The aim of this part of the work was to locate the strain along [0001] under uniaxial stress for which the density of Ni3Sn2S2 (R-3m) equals 7.357 g/cm³ within a tolerance of 0.005 g/cm³. The calculations were carried out with LDA in CP2K 2026.2. Since runs are possible only at -2.4, -1.2, 0, +1.2 and +2.4 %, the answer is restricted to these values.

The search started from 0 %, which gives a value of 7.386 g/cm³. It is known that stretching a crystal usually lowers its density. As the current result was too high, this pointed to +2.4 % as the next setting, and the run there gave 7.325 g/cm³. A straight line through the last two results reaches the target at about +1.1 %. The nearest available setting is +1.2 %, which gives 7.356 g/cm³. This value lies within the tolerance, so the search was complete after three runs.